Which pressure gives KTi2BiO6 (P4/mmm) a density of 6.29 g/cm³? A deviation of up to 0.01 g/cm³ is accepted. The density is calculated with PBEsol in GPAW 26.7.0. Runs are possible only at 0, 2.5, 5 and 10 GPa.

Start at 0 GPa. This gives 6.21 g/cm³.

Current value: too low. Because pressure raises the density, we move to 2.5 GPa. Result: 6.29 g/cm³.

The target is met at 2.5 GPa, with 6.29 g/cm³. That took two runs in total.